A crystal is sought among 10 crystals that contain antimony whose transverse speed of sound lies within 0.04 km/s of 2.70 km/s. The candidates are calculated in turn with PBE, run in the unnamed code.

The table below gives the volume per atom of every candidate, taken from earlier calculations.

\begin{tabular}{lrr}
\hline
candidate & structure & volume per atom (Å³) \\
\hline
Ga2SbP & P-4m2 & 25.12 \\
Ga7Sb3As2P2 & P1 & 25.25 \\
Na3SbSe2S2 & Fmm2 & 25.87 \\
Ga6Sb2AsP3 & C2 & 24.14 \\
Ba2GaSbO6 & P4/mmm & 13.76 \\
Al2In4SbAs3P2 & P1 & 27.27 \\
ScSb & rock salt & 25.51 \\
Ca3Al2GaSb & Imm2 & 27.01 \\
Ga7Sb3P4 & R3 & 24.33 \\
K2TaSbO6 & P4/mmm & 13.00 \\
\hline
\end{tabular}

For crystals that contain antimony, earlier results suggest that a larger volume per atom usually comes with a lower transverse speed of sound, so the choice follows that trend.

The search begins with Na3SbSe2S2, and the result is 1.56 km/s. A candidate with a smaller volume per atom should bring the value up. The next one is Ba2GaSbO6, whose volume per atom is 13.76 Å³, and it gives 3.54 km/s. The result is above the target. The next candidate should have a larger volume per atom, and Ga6Sb2AsP3 (volume per atom 24.14 Å³) gives 2.89 km/s. The value is too high. Moving to a larger volume per atom, we calculate ScSb, whose volume per atom is 25.51 Å³, and obtain 2.54 km/s. The last two points, taken on a straight line, give about 24.88 Å³ as the volume per atom for the target. The nearest remaining crystal is Ga2SbP, at 25.12 Å³, and it yields 2.72 km/s. The search ends here after five runs: this crystal meets the target.